For Al6Co2Pt (P4/mmm), which pressure gives a change in volume per atom of −2.931 %, to within 0.200 %? Calculations with PBE, run in VASP 6.6.1, will tell us. The runs are restricted to 2, 4, 6 and 8 GPa, and no other settings can be used.

Starting at 6 GPa, we obtain −4.363 %. The result is below the target. To find which way to go, we make a second run at 2 GPa, which gives −1.566 %. A straight line through the last two runs reaches the target at about 4.0 GPa. The nearest available setting is 4 GPa, which gives −3.016 %. That is within the tolerance, so the search finishes after three runs.